This report follows a search among 11 crystals that contain tungsten. The target is a formation energy of −0.244 eV/atom within 0.020 eV/atom, and we calculate each candidate with r2SCAN in GPAW 26.7.0.

The table shows the mean nearest-neighbour distance of every candidate, taken from earlier calculations.

| candidate | structure | mean nearest-neighbour distance (Å) |
|---|---|---|
| HfWO5 | I4mm | 1.86 |
| VWSi3Ge | Cm | 2.59 |
| HfTaWC3 | I4mm | 2.22 |
| TiNbWC3 | P3m1 | 2.18 |
| Ti2WMoCN | Imm2 | 2.04 |
| TaW2Mo | Pmmm | 2.76 |
| TaV2W | Heusler | 2.70 |
| TiAl6W | C2/m | 2.68 |
| V2W2B3C | Cm | 2.03 |
| W3Si4Ge2 | Fmm2 | 2.60 |
| VWB2 | Amm2 | 2.05 |

The choice follows a trend from earlier results for crystals that contain tungsten: where the mean nearest-neighbour distance is larger, the formation energy is mostly higher. First we calculate VWB2 and obtain −0.686 eV/atom. We are below the target and move to a larger mean nearest-neighbour distance: HfTaWC3, at 2.22 Å, yields −0.549 eV/atom. A linear estimate from the last two results suggests a mean nearest-neighbour distance of roughly 2.60 Å. The closest remaining candidate is W3Si4Ge2, with 2.60 Å, whose calculation yielded −0.142 eV/atom. The linear estimate through the last two points is a mean nearest-neighbour distance of 2.50 Å. The nearest candidate still open is VWSi3Ge, with 2.59 Å. The result is −0.247 eV/atom. This is the crystal in question, and the search ends after four runs.